Value of the strain along [001] under uniaxial stress for a chosen density in BaSrZr2O6 (Amm2)

At which strain along [001] under uniaxial stress does the density of BaSrZr2O6 (Amm2) reach 5.800 g/cm³, within 0.007 g/cm³? r2SCAN calculations in the unnamed plane-wave code answer this. Calculations are available only at the following settings: -2.4, 0, +1.2 and +2.4 %.

The search begins at +2.4 %, with a result of 5.669 g/cm³. The result is too low, and because stretching a crystal usually lowers its density, the next setting is +1.2 %. It yields 5.703 g/cm³.

The last two runs, joined by a straight line, meet the target at about -2.2 %. The run at -2.4 %, the nearest available, gives 5.802 g/cm³. This is within the tolerance, which ends the search after three runs.